Which biaxial strain in the (001) plane gives AlSb (zinc blende) the volume per atom I want

Goal: a volume per atom of 31.195 Å³ for AlSb (zinc blende), within 0.050 Å³, by adjusting the biaxial strain in the (001) plane. Calculations: PBE, CP2K. The only settings available for runs are 0, +1, +2 and +3 %.

First run: 0 %, result 30.264 Å³. The result so far is too low. Since stretching a crystal usually gives it more volume, I moved to +1 %, which gives 30.583 Å³.

Drawing a straight line through the last two results puts the target near +2.9 %. So next is +3 %, giving 31.192 Å³. This lies within the tolerance, which ends the search after three runs.